Identification of a crystal with a target effective electron mass among crystals that contain mercury

A crystal with an effective electron mass of 0.16 mₑ, within 0.02 mₑ, was searched for among 15 crystals that contain mercury. To this end, the effective electron mass was computed with VASP, using r2SCAN, for one candidate at a time. Values of the minimum direct gap are available from earlier calculations for all candidates and are collected in the following table.

| candidate | structure | minimum direct gap (eV) |
|---|---|---|
| MgHg7O8 | Cm | 0.458 |
| Cd5HgTe6 | Cm | 0.828 |
| Cd4HgTe5 | Imm2 | 0.762 |
| Mg2BeCd2HgS6 | Pm | 2.079 |
| HgF2 | fluorite | 1.436 |
| Zn3Be2HgS6 | P3m1 | 1.347 |
| Cd5HgS6 | Cm | 1.190 |
| Mg5HgTe6 | Cm | 2.066 |
| AgHgSbS3 | Cc | 1.614 |
| CdAg2HgAs2S6 | P1 | 1.724 |
| Zn2Hg2SeS3 | R3m | 0.567 |
| In2HgSe4 | I-4 | 1.040 |
| MgZnHgTe3 | Cm | 1.249 |
| Zn5HgSe2S4 | Cm | 1.371 |
| Zn5HgTe3S3 | P3m1 | 0.471 |

Among crystals that contain mercury, a larger minimum direct gap has been found in earlier results to go mostly with a larger effective electron mass, and the selection was guided accordingly. The calculation for MgZnHgTe3, chosen as the first candidate, yielded 0.11 mₑ. Since the value fell short of the target, Zn5HgSe2S4, with a larger minimum direct gap of 1.371 eV, was calculated next, yielding 0.15 mₑ. Agreement within the tolerance was thereby obtained, and the search among the crystals was ended after two runs.